Finding the pressure at which WMo2N3 (Cmc2_1) reaches a chosen mean nearest-neighbour distance

Here I looked for the pressure that gives WMo2N3 (Cmc2_1) a mean nearest-neighbour distance of 2.1578 Å, allowing a deviation of 0.0008 Å. All runs used r2SCAN in VASP. Since the calculations can only be done at 0, 2.5, 5, 7.5 and 10 GPa, the question really comes down to which of these settings gets closest.

The first run, at 7.5 GPa, gives 2.1539 Å. The current result is too low, and pressure usually brings the atoms closer together. Putting those two together, the next setting to try was 2.5 GPa. It gave 2.1616 Å. From the last two runs, a linear estimate gives about 5.0 GPa. Taking the nearest available setting, 5 GPa, the result is 2.1577 Å. Since this is within the tolerance, the search is finished, with three runs in total.

The table below collects all of these runs, in the sequence in which they were carried out.

| pressure (GPa) | mean nearest-neighbour distance (Å) |
|---|---|
| 7.5 | 2.1539 |
| 2.5 | 2.1616 |
| 5 | 2.1577 |